### Selection of point defects in crystals that contain germanium by maximum gap near the Fermi level

For 15 point defects in crystals that contain germanium, the maximum gap near the Fermi level is calculated successively with LDA in GPAW until one is found with a value of 3.182 eV, within 0.100 eV.

Earlier calculations provide the distance to the site's neighbours of each candidate, as listed in the following table.

| candidate | crystal structure | defect | mean distance to neighbours (Å) |
|---|---|---|---|
| MgGeP2 | I-42d | 25% Ag | 2.43 |
| Si5GeN8 | Pm | S-doped, cell of 42 atoms | 2.10 |
| Si3Ge3N8 | R3 | In-doped, cell of 28 atoms | 2.04 |
| GeO2 | P3_221 | 16.7% Al | 1.75 |
| Si7Ge | R3m | Ga-doped, +1% biaxial strain in the (0001) plane, cell of 32 atoms | 2.39 |
| GeSe | – | C-doped, sheet, cell of 32 atoms | 1.99 |
| Si9Ge3N16 | P1 | C-doped, cell of 28 atoms | 1.82 |
| SiGeN2O | Cc | 25% Al | 1.82 |
| MgZnGe2O6 | R3 | In-doped, cell of 40 atoms | 2.10 |
| Si4Ge5Sn | Cm | Al-doped, cell of 30 atoms | 2.44 |
| GeC7 | P-43m | Ca-doped, cell of 64 atoms | 2.02 |
| Si5Ge3 | P-43m | Ga-doped, cell of 32 atoms | 2.40 |
| Ge3N4 | I-43d | 8.33% In | 2.06 |
| Si3Ge | P3m1 | Mg-doped, cell of 36 atoms | 2.55 |
| SiGe2 | Pmn2_1 | Sb-doped, cell of 24 atoms | 2.60 |

For point defects in crystals that contain germanium, the maximum gap near the Fermi level has been found in most cases to decrease as the distance to the site's neighbours increases, which informs the selection of the next candidate. For Ca-doped GeC7, the first candidate, the maximum gap near the Fermi level is found to be 1.109 eV. This result is too low, so a crystal with a smaller distance to the site's neighbours is taken next: GeO2 with 16.7% Al, whose distance to the site's neighbours is 1.75 Å. It gives 3.198 eV. This crystal is therefore the one sought, and the search concludes.